Sc5Ga2N7 (R-3m): finding the biaxial strain in the (0001) plane that gives the wanted mean nearest-neighbour distance

At what biaxial strain in the (0001) plane does the mean nearest-neighbour distance of Sc5Ga2N7 (R-3m) reach 2.235 Å, within 0.001 Å? We answer this with PBE calculations in VASP. Only a fixed set of settings can be run: 0, +0.5, +1 and +1.5 %.

At 0 %, the first run gives 2.217 Å.

With the value too low, we look to what we know: stretching a crystal usually moves its atoms apart. This points to +1 %, which gives 2.229 Å.

The linear estimate from the last two runs is about +1.50 %. The nearest setting is +1.5 %. There we get 2.235 Å.

This is close enough to the target of 2.235 Å, and we stop after three runs.